The question is which of 8 crystals that contain selenium has a minimum direct gap of 3.489 eV, within 0.090 eV. I answer it by calculating the candidates one after another with HSE06@PBE in GPAW. Before these calculations, the structures had been relaxed with PBE.

The candidates are listed below with their known values of mean atomic mass.

```json
[
  {"candidate": "Li4GaIn3Se8", "structure": "R3m", "mean atomic mass (u)": 67.1},
  {"candidate": "MgCd7Te5Se3", "structure": "Cm", "mean atomic mass (u)": 105.4},
  {"candidate": "ZnSe", "structure": "P6_422", "mean atomic mass (u)": 72.2},
  {"candidate": "Zn4SeS3", "structure": "P3m1", "mean atomic mass (u)": 54.6},
  {"candidate": "Zn6Te2Se3S", "structure": "P3m1", "mean atomic mass (u)": 76.4},
  {"candidate": "Si3Se2O4", "structure": "C2", "mean atomic mass (u)": 34.0},
  {"candidate": "MgZn2CdSe4", "structure": "P-42m", "mean atomic mass (u)": 72.9},
  {"candidate": "MgSe", "structure": "P6_3mc", "mean atomic mass (u)": 51.6}
]
```

Earlier results for crystals that contain selenium indicate that the minimum direct gap tends to be smaller when the mean atomic mass is higher, so I chose candidates with this in mind. First I calculated Zn6Te2Se3S, and the minimum direct gap is 1.115 eV. Since the result is too low, I moved to Si3Se2O4, whose mean atomic mass is lower at 34.0 u. The result is 3.772 eV. Above target, so the next candidate is MgSe, with a higher mean atomic mass of 51.6 u. It gives 3.436 eV. I therefore ended the search here, since this is the crystal I set out to find.